I want to find the biaxial strain in the (100) plane at which the mean nearest-neighbour distance of AlBN2 (P-4m2) reaches 1.696 Å, within 0.002 Å, using PBE calculations in VASP. The settings open to me are -2, -1, 0, +1 and +2 %, and nothing else.

The first run, at 0 %, gives 1.703 Å. So far the result is too high. I know that stretching a crystal usually moves its atoms apart, so the next setting to try was -2 %. It gave 1.679 Å. The last two runs, joined by a straight line, point to about -0.6 %. The closest I can take is -1 %, which gives 1.691 Å. End of search, no setting found. The results for the neighbouring settings -1 % and 0 % bracket 1.696 Å, yet both miss the tolerance. Best is -1 %, giving 1.691 Å. By linear interpolation the target would sit near -0.6 %.